# Identification of a crystal with a target volume per atom among crystals of space group R-3c

The aim was to find which of 10 crystals of space group R-3c has a volume per atom of 11.3 Å³ to within 0.6 Å³. Candidates were calculated one after another with VASP at the PBE level.

For each candidate, the mean atomic mass is already known and is given in the table below.

```
candidate,mean atomic mass (u)
CuBiO3,64
YGaO3,41
LuScS3,63
LaCrO3,48
Ba3DyCrS6,74
LuYO3,62
Mg4PdO6,27
Cs6Br4O,103
Sr2Ni6Rh3,76
LuScO3,54
```

The choice of the next candidate was based on earlier results for crystals of space group R-3c, according to which a higher mean atomic mass is mostly accompanied by a larger volume per atom.

For Cs6Br4O, the first candidate, the volume per atom was calculated as 45.6 Å³.

Since the value exceeded the target, YGaO3, with a lower mean atomic mass of 41 u, was calculated next, yielding 11.4 Å³.

Agreement within the tolerance was thereby obtained, and the search among the crystals was ended after two runs.